Hf4Zn3SnO12 (Im-3): setting the band gap by way of the strain along [110] under uniaxial stress

We want the strain along [110] under uniaxial stress at which Hf4Zn3SnO12 (Im-3) has a band gap of 3.550 eV, give or take 0.009 eV. To find it we run PBEsol calculations with Quantum ESPRESSO. Now, runs can be done at 0, +0.8, +1.6 and +2.4 %, but not at any other setting.

Our opening run at 0 % yields 3.567 eV. The first run lay at the limit of the available settings, and its value is too high. Of the settings left, +1.6 % is taken next. The result is 3.474 eV. Now we know the target sits between 0 % and +1.6 %, so we try +0.8 %, which lies between them, and get 3.521 eV. No available setting reaches the target. Between 0 % and +0.8 %, which are neighbours, the results straddle 3.550 eV without either landing within the tolerance. The closer result belongs to 0 %, at 3.567 eV, and if we draw a straight line between the two points, the target falls at about +0.30 %.